Calculations with SevenNet-l3i5+D3(BJ) in SevenNet 0.13.0 are used to determine the biaxial strain in the (001) plane at which the strain normal to the plane of Cu10Hg2Sb4S13 (I-42m) equals -2.771 %, within 0.300 %. Only a limited set of settings is available for the calculations, namely -2, -1, +1 and +2 %.

First, the calculation is carried out at +1 %. The result is -1.470 %. It is known that a crystal that is stretched in a plane usually gets thinner across it. With the current value too high, the setting is therefore moved to +2 %, and -2.941 % is obtained. This is within the tolerance, and the search is ended.